Which of 10 crystals of three elements has a bulk modulus of 60 GPa, within 6 GPa? The bulk modulus is calculated with r2SCAN+rVV10 in the unnamed plane-wave code for one candidate at a time.

Volume per atom from earlier calculations, by candidate:

```
candidate  structure  volume per atom (Å³)
GaInP2          P3m1                  22.7
NbSnS4         P-3m1                  21.3
Cr2CdS4       spinel                  19.2
MgPbO3           R3c                  11.9
CdPbS2        P4/mmm                  23.2
Mg3ZnO4         R-3m                   9.3
TaCu3Se4       P-43m                  22.1
ScTaO4          Pnc2                  11.6
Ga2TeSe       P6_3mc                  27.5
GePbSe2          R3m                  27.6
```

Among crystals of three elements, a larger volume per atom mostly goes with a lower bulk modulus, according to earlier results. The search uses this. Starting with Ga2TeSe, the calculation gives 29 GPa. The value is too low. GaInP2, with a smaller volume per atom of 22.7 Å³, comes next and gives 77 GPa. By a linear estimate from the last two results, the target lies at about 24.4 Å³ in volume per atom. Next is CdPbS2 (23.2 Å³): 68 GPa. No remaining candidate has a volume per atom between 23.2 Å³ and 27.5 Å³, the range implied by the results so far and by the search rule. The search therefore ends without a match. Closest value: 68 GPa, for CdPbS2.